It was to be determined at which biaxial strain in the (001) plane the minimum direct gap of SiGeN2O (Cc) comes to 3.665 eV within 0.010 eV. Calculations were performed with Quantum ESPRESSO at the PBEsol level. Only the settings 0, +0.5, +1 and +1.5 % can be used for the runs.

The search was started at +1.5 %. The result was 3.587 eV. A value below the target was obtained in the first run, which used a setting at one end of the range. The search is therefore continued on the one remaining side, with +1 %. The result is 3.671 eV. The tolerance is met, and the search is concluded with two runs in total.